This search asks at which thickness of a film with (110) faces the mean nearest-neighbour distance of ZnTe (zinc blende) reaches 2.6375 Å, within 0.0006 Å. MACE-MPA-0 calculations in MACE 0.3.16 answer it. Runs exist only at the following settings: 6.6, 8.7, 10.9 and 13.1 Å.

The search begins at 10.9 Å, which gives 2.6427 Å. That is too high, and one run does not show which way to go, so a second run follows at 13.1 Å. It gives 2.6481 Å. The last step goes the wrong way, so the next run moves to the other side, at 6.6 Å. It gives 2.6360 Å. The target lies between the results at 6.6 Å and 10.9 Å, so the next run goes to 8.7 Å, between them. It gives 2.6374 Å. This value falls within the tolerance of the target, so the search ends here after four runs.